# Adjusting biaxial strain in the (001) plane to reach a target volume per atom for HfNiSi2 (Pmn2_1)

WC calculations in SIESTA 5.4.2 are used to find the biaxial strain in the (001) plane at which HfNiSi2 (Pmn2_1) has a volume per atom of 14.15 Å³, to within 0.01 Å³. Calculations can be done at 0, +0.5, +1 and +1.5 % only.

Run 1 at 0 % yields 13.89 Å³. Current value: too low. It is known that stretching a crystal usually gives it more volume. This points to +1 % as the next setting, and it gives 14.06 Å³.

The last two points put the target near +1.53 % on a straight line. Run at +1.5 %, the nearest available, gives 14.15 Å³. That lies close enough to the target of 14.15 Å³, and the search stops here after three runs.